# Reaching a chosen lattice parameter a in SiGeN2O (P2_1) by adjusting the share of N replaced by S

We determine the share of N replaced by S at which the lattice parameter a of SiGeN2O (P2_1) reaches 5.4422 Å within 0.0040 Å, using PET-OMat-S+D3(BJ) calculations in UPET 0.3.1. We considered exclusively the values 0, 8.33, 12.5 and 25 %.

Starting from 0 %, the result is 5.3662 Å. An initial calculation at the limit of the range gave a value below the target. Only settings in one direction are therefore left, and 8.33 % follows with 5.3802 Å. Further along, at 12.5 %, the result is 5.3816 Å. Moving further in the same direction, we run at 25 % and obtain 5.4440 Å. Agreement with the target of 5.4422 Å is within the tolerance, which concludes the search after four runs.